YSc2In2N5 (R3m): setting band gap by biaxial strain in the (0001) plane

YSc2In2N5 (R3m): the biaxial strain in the (0001) plane that gives a band gap of 1.23 eV within 0.01 eV is sought. Each run uses WC in SIESTA 5.4.2. The crystal structures used here had been relaxed with PBE. We can compute at -3, -1.5, 0, +1.5 and +3 %, and at no setting in between.

First run at 0 % gives 1.19 eV. Result too low, direction unknown. At -3 %: 0.86 eV. Direction reversed. Run at +3 % returns 1.26 eV. Target bracketed by 0 % and +3 %. At +1.5 %, in between, the result is 1.23 eV. Close enough to the target of 1.23 eV. Search finished.

All runs described above are listed below in the order they were made.

```
strain (%)  band gap (eV)
0                    1.19
-3                   0.86
3                    1.26
1.5                  1.23
```